# Biaxial strain in the (001) plane required for a target mean nearest-neighbour distance in GaAuTe2 (P4/nmm)

To find at which biaxial strain in the (001) plane the mean nearest-neighbour distance of GaAuTe2 (P4/nmm) comes to 2.8897 Å, within 0.0030 Å, we ran calculations with MACE-MPA-0 in MACE. The available settings are limited to -1.5, 0, +1.5 and +3 %, and no runs are possible between or beyond them.

The first run, at 0 %, gives 2.8749 Å. Since the result is too low and the direction is not known from a single run, we try +1.5 %. This gives 2.8568 Å.

The straight line through the last two points crosses the target at about -1.2 %. Running at -1.5 %, the closest available setting, gives 2.8906 Å. This is within the tolerance, so the search ends here after three runs.